**Selection of a crystal by density of states near the Fermi level from films that contain molybdenum**

The task was to identify which of 10 films that contain molybdenum has a density of states near the Fermi level of 0.740 states/eV per atom within 0.020 states/eV per atom. The density of states near the Fermi level was computed successively for individual candidates with PBEsol in the unnamed code. As a starting point, the table below lists the mean nearest-neighbour distance of each candidate as obtained in earlier calculations.

| candidate | crystal structure | film | mean nearest-neighbour distance (Å) |
|---|---|---|---|
| GaMo4S8(001) | F-43m | 9.7 Å | 2.306 |
| TaWMo(100) | Fmm2 | 7.9 Å | 2.603 |
| Ta3WMo2(010) | Amm2 | 8.0 Å | 2.588 |
| Ti2MoSi6(001) | C222 | 6.5 Å | 2.548 |
| Ba2MoO4(001) | I4/mmm | 6.7 Å | 2.238 |
| TiMoC2(11-20) | P-6m2 | 3.6 Å | 1.984 |
| Mo10S2O13(10-11) | – | 10 Å, S at the surface | 2.034 |
| NbMoAs2(10-10) | P-3m1 | 11.5 Å | 2.507 |
| TaW3Mo(010) | Fmm2 | 6.7 Å | 2.692 |
| MoAs2(010) | C2/m | 6.6 Å | 2.533 |

The choice of candidates was guided by earlier results for films that contain molybdenum, in which a larger mean nearest-neighbour distance mostly goes with a higher density of states near the Fermi level. The first candidate, Ba2MoO4(001), gives a density of states near the Fermi level of 0.488 states/eV per atom. To raise the result, we selected a crystal with a larger mean nearest-neighbour distance: MoAs2(010), at 2.533 Å. Its calculation yields 0.677 states/eV per atom. A straight line through the two most recent results meets the target at a mean nearest-neighbour distance near 2.631 Å. The nearest remaining candidate, TaWMo(100) with 2.603 Å, gives 0.979 states/eV per atom. Fitting a straight line to the last two points, the target corresponds to a mean nearest-neighbour distance near 2.548 Å. Ti2MoSi6(001), at 2.548 Å, is the nearest candidate left and yields 0.861 states/eV per atom. With the target set at 0.740 states/eV per atom, the search did not yield a matching crystal. The rule applied throughout, together with the results obtained, constrains the mean nearest-neighbour distance of the wanted crystal to lie between 2.533 Å and 2.548 Å. None of the candidates not yet examined falls in this window, and the best approximation remains MoAs2(010), with 0.677 states/eV per atom.